### Finding the biaxial strain in the (0001) plane that gives ScGaInN3 (P3m1) the wanted mean nearest-neighbour distance

At what biaxial strain in the (0001) plane does the mean nearest-neighbour distance of ScGaInN3 (P3m1) come to 2.207 Å, within 0.001 Å? This is settled by calculations with VASP 6.6.1 using PBEsol. Calculations are available only at 0, +0.75, +1.5 and +2.25 %, so the answer has to be drawn from these settings.

The first run, at +0.75 %, gives 2.215 Å.

The result so far was too high, and since stretching a crystal usually moves its atoms apart, the next run used 0 %, which gave 2.206 Å.

The result is therefore close enough to the target, and the search concluded after two runs.